Target: a volume per atom of 11.775 Å³ for NbAlO4 (C2/m), within 0.008 Å³. Setting: strain along [010] under uniaxial stress. Method: PBEsol in the unnamed code. Runs can be done only at -0.75, 0, +0.75 and +1.5 %, and at no other settings.

Run one is at 0 % and comes out at 11.752 Å³.

So far the result is too low, and stretching a crystal usually gives it more volume. That points to +0.75 %, and the run there gives 11.794 Å³.

None of the available settings works. Results for 0 % and +0.75 % lie on either side of 11.775 Å³, and there is no setting in between. Of the two, +0.75 % is closer at 11.794 Å³, and a straight-line estimate reaches 11.775 Å³ at about +0.41 %.